Data for crystals that contain molybdenum: locating a given effective hole mass

Which of 13 crystals that contain molybdenum has an effective hole mass of 0.93 mₑ, within 0.02 mₑ? To answer this, the effective hole mass is calculated for one candidate at a time with LDA in SIESTA. All crystal structures were relaxed beforehand with r2SCAN+D3(BJ).

Values of the band gap for all candidates, obtained in earlier calculations, are collected in the table below.

\begin{tabular}{lr}
\hline
candidate & band gap (eV) \\
\hline
WMoSe2S2 (Pm) & 0.809 \\
WMoTeS3 (Pm) & 0.849 \\
Hg2MoO4 (P2\_1/c) & 1.818 \\
Mo4Se7S (Pm) & 0.781 \\
WMo3S8 (Imm2) & 0.851 \\
W3MoS8 (Imm2) & 0.901 \\
W3MoS8 (P-6m2) & 0.852 \\
Mo2TeSe3 (Imm2) & 0.741 \\
MoTeSe (R3m) & 0.680 \\
Mo4Te6SeS (Pm) & 0.320 \\
Mo4Se3S5 (Cm) & 0.771 \\
Mo4Te3SeS4 (Pm) & 0.705 \\
WMoSeS3 (Cm) & 0.909 \\
\hline
\end{tabular}

Among crystals that contain molybdenum, a larger band gap has mostly gone with a smaller effective hole mass in earlier results, and the choice of candidates is guided by this.

For MoTeSe, the first candidate, the effective hole mass comes out at 1.10 mₑ.

The value is too high. A crystal with a larger band gap is taken next, WMoSeS3 (0.909 eV), and gives 0.75 mₑ.

On a straight line through the two latest results, the target corresponds to a band gap of about 0.791 eV. Among the remaining candidates Mo4Se7S is nearest, with 0.781 eV. Its value is 0.92 mₑ.

This crystal matches the target within the tolerance and is the one sought.